The task is to find the biaxial strain in the (001) plane that gives Si2SnCO8 (C2) a density of 3.459 g/cm³, to within 0.006 g/cm³. The runs use PBE in VASP. Calculations are available only at the following settings: -2.25, -1.5, -0.75 and 0 %.

The first run, at 0 %, gives 3.421 g/cm³. So far the result is too low. It is known that stretching a crystal usually lowers its density. The search therefore continues with −1.5 % and obtains 3.496 g/cm³. From the last two runs, a linear estimate gives about −0.76 %. The closest available setting, −0.75 %, yields 3.458 g/cm³. Here the result meets the tolerance, and the search ends.

Each run mentioned so far appears in the table below, listed in the order of calculation.

```
strain (%)	density (g/cm³)
0	3.421
-1.5	3.496
-0.75	3.458
```